Which of the nitrogen-doped crystals reaches the wanted maximum gap near the Fermi level

Among 11 nitrogen-doped crystals, the one with a maximum gap near the Fermi level of 2.91 eV, within 0.10 eV, was sought by calculating one candidate after another with PBE in the unnamed plane-wave code. Known from earlier work, the change in volume per atom of each candidate appears in the table below.

| candidate | crystal structure | defect | change in volume (%) |
|---|---|---|---|
| Mg3ZnO4 | R-3m | N-doped, cell of 72 atoms | 0.388 |
| Sr2ZrHfO6 | I4/m | N-doped, cell of 30 atoms | 0.641 |
| Li2PdO2 | Immm | N-doped, cell of 45 atoms | 0.480 |
| SiO2 | I-42d | N-doped, cell of 24 atoms | 1.276 |
| Mg4Zn3O7 | C2/m | N-doped, cell of 42 atoms | 0.206 |
| LaYGeO5 | Pc | N-doped, cell of 32 atoms | 1.237 |
| ScAlIn2O6 | P-6m2 | N-doped, cell of 30 atoms | 0.544 |
| RbNaH2O2 | Pm | N-doped, +1% biaxial strain in the (001) plane, cell of 36 atoms | -0.011 |
| ZnO | wurtzite | N-doped, cell of 36 atoms | -0.095 |
| La2LuYO6 | Pm | N-doped, cell of 40 atoms | 0.264 |
| HfO2 | Pca2_1 | N-doped, cell of 24 atoms | 0.642 |

Since earlier results for nitrogen-doped crystals mostly pair a larger change in volume per atom with a larger maximum gap near the Fermi level, candidates were chosen with this in mind.

1. The first calculation, for N-doped Mg3ZnO4, gives a maximum gap near the Fermi level of 2.23 eV.
2. Since the result lies below the target, the next candidate has a larger change in volume per atom. It is N-doped HfO2, at 0.642 %, and it gives 2.90 eV.

That matches 2.91 eV within the tolerance, so this crystal is the one being looked for.